**Determination of the biaxial strain in the (0001) plane that sets the mean nearest-neighbour distance of Zn3CdS4 (P3m1)**

This search looks for the biaxial strain in the (0001) plane that gives Zn3CdS4 (P3m1) a mean nearest-neighbour distance of 2.3495 Å, allowing 0.0010 Å. All runs are done in VASP 6.6.1 with PBEsol. For this search, runs are limited to -1.5, 0, +1.5 and +3 %.

The first run, at 0 %, gives 2.3393 Å.

+3 % is chosen next because the value so far is too low and stretching a crystal usually moves its atoms apart. It gives 2.3527 Å.

Between 0 % and +3 % the value crosses the target. At +1.5 % the result is 2.3464 Å.

The target of 2.3495 Å lies between the results for +1.5 % and +3 %, two neighbouring settings, but neither result is within the tolerance. The search ends without a match. The closest result is 2.3464 Å, from +1.5 %. A straight line between the two results reaches 2.3495 Å at about +2.2 %.

All runs are collected in the following table in chronological order.

| strain (%) | mean nearest-neighbour distance (Å) |
|---|---|
| 0 | 2.3393 |
| 3 | 2.3527 |
| 1.5 | 2.3464 |